## Finding a crystal with a target band gap among crystals of four elements

I looked for a crystal among 12 crystals of four elements whose band gap is 3.828 eV to within 0.100 eV, computing one at a time with PBE in GPAW. The formation energy of every candidate is already known from previous calculations:

```
candidate	formation energy (eV/atom)
Zn2Cd2Se3S (Fmm2)	-0.671
Sr2TiNbO6 (Fm-3m)	-3.005
LuAgPF (R3m)	-1.495
CaMgPI (R3m)	-1.170
ZrHf2TiO8 (Cmm2)	-3.303
Sr2ZrHfO6 (P4/mbm)	-3.308
Mn4AlInC2 (P-6m2)	-0.084
Cd8TeSe6S (F-43m)	-0.600
ScTaPb2O6 (Pmm2)	-2.327
La2TiBiO6 (R3)	-2.699
LaMgAlO4 (I4mm)	-2.409
TaFePb2O6 (P4/mmm)	-1.724
```

The choice uses a trend from earlier results for crystals of four elements: where the formation energy is higher, the band gap is mostly smaller.

1. I started with Cd8TeSe6S. Its band gap comes out as 0.369 eV.
2. As the value fell short of the target, Sr2ZrHfO6, whose formation energy is lower at −3.308 eV/atom, was calculated next and gave 3.833 eV.

So the answer is Sr2ZrHfO6, with 3.833 eV for a target of 3.828 eV, found in two runs.